We determine the biaxial strain in the (100) plane at which the volume per atom of SiGe3O8 (P2/m) reaches 9.268 Å³, within 0.010 Å³, using PBE calculations in GPAW. Calculations are available only at -1, 0, +1 and +2 %.

The first run, at 0 %, gives 9.348 Å³.

The value so far is too high. Since stretching a crystal usually gives it more volume, the next run used -1 %, which gave 9.263 Å³.

With this, the search for 9.268 Å³ is complete after two runs.

Interpolation between the runs places the exact value of 9.268 Å³ at about -0.94 %.